## Share of Ge replaced by Sn as a control on the Poisson's ratio of SiGe3O8 (P2/m)

For SiGe3O8 (P2/m), the goal is a Poisson's ratio of 0.2865 within 0.0030, and the share of Ge replaced by Sn that gives it is sought through MACE-MPA-0 calculations in MACE. The available settings were limited to 0, 33.3, 66.7 and 100 %.

The first run, at 0 %, gives 0.2310.

With the first setting already at the limit of the range and its result too low, every remaining candidate lies on one side. Next in line is 66.7 %, with a result of 0.2656.

The direction was right, the distance not. At 100 %, further on, the result is 0.2849.

Here the target of 0.2865 is met within the tolerance, after three runs in total.